## Screening crystals that contain hafnium by shear modulus

We have 10 crystals that contain hafnium. We want one whose shear modulus is 37 GPa, give or take 4 GPa. Candidates are calculated one by one with PET-MAD-S 1.6 in UPET 0.3.1.

From earlier calculations we have the formation energy of all candidates. The table lists them.

\begin{tabular}{lr}
\hline
candidate & formation energy (eV/atom) \\
\hline
Zr2HfV2N5 (R-3m) & -1.62 \\
ZrHfTi2N2 (Pm) & -1.40 \\
Hf2Ge3SnN8 (Pm) & -0.53 \\
Hf2Te2H3F (Fmmm) & -0.76 \\
HfTiV2Si4 (Pmmm) & -0.33 \\
Hf6Ta (I4/mmm) & 0.11 \\
Zr2HfNbN4 (P-6m2) & -1.81 \\
Zr2HfTiN4 (C2/m) & -1.94 \\
ZrHf3Si4C8 (Cm) & -0.22 \\
Hf2Ti3Mo3N8 (Pm) & -1.35 \\
\hline
\end{tabular}

Among crystals that contain hafnium, a higher formation energy mostly goes with a lower shear modulus. We use this to choose the next candidate. We begin with ZrHf3Si4C8. It gives 59 GPa. A higher formation energy should bring the value down. So we try Hf6Ta, at 0.11 eV/atom. The result is 34 GPa. So this crystal is the one sought. We stop here.